**Crystals with the cubic Laves structure: picking a crystal by its density**

Among 8 crystals with the cubic Laves structure, you look for a density of 2.37 g/cm³, with a tolerance of 0.20 g/cm³. The calculations run one by one in SIESTA with vdW-DF-C09.

The table below lists the mean atomic mass of every candidate, which is already known.

```
candidate,mean atomic mass (u)
ZrMo2,94.37
CaPd2,84.31
HfNi2,98.63
CaAl2,31.35
HfCd2,134.44
HfZn2,103.08
LaAg2,118.22
CaNi2,52.49
```

The choice follows a trend from earlier results for crystals with the cubic Laves structure. Where the mean atomic mass is higher, the density is mostly higher as well. The first candidate is LaAg2, and its density comes out as 8.80 g/cm³. To bring the value down, you take CaAl2, with a lower mean atomic mass (31.35 u), and obtain 2.48 g/cm³. The value is close enough to 2.37 g/cm³, so this crystal is the answer.